**Determination of the pressure at which RbI (rock salt) attains a target effective hole mass**

Target: an effective hole mass of 1.024 mₑ (tolerance 0.020 mₑ) for RbI (rock salt), adjusted through the pressure. Method: GLLB-SC, GPAW. Atomic positions and cell parameters were taken from earlier relaxations with PBEsol. Calculations are available only at 0, 1, 2 and 4 GPa.

A first run was made at 0 GPa. It gives 1.301 mₑ. A value that is too high at the very end of the range leaves only the settings on one side to be tried, and the search accordingly moved to 1 GPa, where the result was 1.132 mₑ. The last two results, connected by a straight line, meet the target at about 1.6 GPa. At 2 GPa, the closest available setting, the result is 1.025 mₑ. The deviation from the target of 1.024 mₑ is within the tolerance, and the search ends after three runs.

Table of all runs, in order of execution:

| pressure (GPa) | hole mass (mₑ) |
|---|---|
| 0 | 1.301 |
| 1 | 1.132 |
| 2 | 1.025 |